Using G0W0@PBE in ABINIT 10.8.3, I look for the biaxial strain in the (001) plane at which the band gap of BaTiO3 (P4mm) equals 3.389 eV, within 0.009 eV. The crystal structures come from an earlier relaxation with PBE. I can only run the calculations at -0.75, 0, +0.75 and +1.5 %, so the answer must be picked from these settings.

I begin with 0 %, which yields 3.325 eV. The result falls short of the target, and a single run gives no direction. I therefore try +0.75 %, which yields 3.265 eV. By a straight line through the two most recent points, the target lies at about −0.80 %. At −0.75 %, the closest setting I can use, I get 3.386 eV. That is within the tolerance, which ends the search.